Among 12 crystals that contain boron, we look for a Young's modulus of 81.81 GPa, within 8.00 GPa, by computing one candidate at a time with SevenNet-l3i5 in SevenNet. The following table collects the volume per atom of each candidate as obtained in earlier calculations.

```
candidate,volume per atom (Å³)
BSbO4 (I4_1/amd),9.28
Cd3BN3 (P4/mmm),14.08
B6Sb3As2P (P31m),15.30
In5BN6 (Cm),13.95
MnB2 (P6/mmm),7.49
FeW3B8 (P3m1),8.96
VMnB2O6 (R-3),9.71
CrCoNi2B4 (Pm),8.21
LaIn3B4O12 (R32),11.94
MnCoB2 (P2_1/m),8.04
AlBAs2 (R3m),18.90
B3AsP2 (Cmc2_1),12.40
```

The choice of candidates follows a trend seen in earlier results for crystals that contain boron. In these, a larger volume per atom usually comes with a lower Young's modulus.

For MnB2, the first candidate, the calculation gives 165.93 GPa. Since the result is too high, the next candidate has a larger volume per atom. LaIn3B4O12 (11.94 Å³) gives 85.43 GPa. With this result inside the tolerance, the search identifies this crystal and concludes after two runs.